I search for the share of Se replaced by Te at which the mean nearest-neighbour distance of NbWSe4 (single layer) comes to 2.629 Å, accepting a deviation of 0.006 Å. Each run is a PBE calculation in CP2K 2026.2. The settings available to me are 0, 37.5, 50, 75 and 100 %, and nothing in between.

I start at 0 %, which gives 2.567 Å.

I began with the setting at the end of the range. The value there is too low, so the remaining candidates all lie on one side, and I continue with 50 %, which gives 2.633 Å. With this I have met the target of 2.629 Å after two runs.